The question was at which pressure the band gap of LuYN2 (P-3m1) reached 0.982 eV, within 0.010 eV. It was answered with HSE06 calculations in VASP 6.6.1. Structural relaxation had been done beforehand with r2SCAN. Runs were available for 0, 4, 8, 12 and 16 GPa, and only for these.

The first run, at 4 GPa, gave 0.927 eV.

The first value fell short of the target, and a second run at 8 GPa was needed to find the direction. It gave 0.871 eV.

A straight line through the last two runs reached the target at about 0.1 GPa. The nearest available setting was 0 GPa, which gave 0.985 eV.

The search ended here, since the result was within the tolerance.